## Finding the biaxial strain in the (010) plane that gives ReMo3S8 (Imm2) a chosen density

We seek the biaxial strain in the (010) plane at which ReMo3S8 (Imm2) has a density of 5.85 g/cm³, to within 0.01 g/cm³, and we use PBE+D3(BJ) in VASP to find it. The setting must come from the list 0, +0.5, +1 and +1.5 %, as these are the only values at which a run is possible.

A first calculation at 0 % returns 5.89 g/cm³.

So far the value is too high. Given that stretching a crystal usually lowers its density, the search turns to +1 %, where the calculation yields 5.80 g/cm³.

A linear estimate from the last two runs places the target near +0.44 %. We run at +0.5 %, the closest available setting, and obtain 5.85 g/cm³.

The result is close enough to the target of 5.85 g/cm³, so no further run is needed.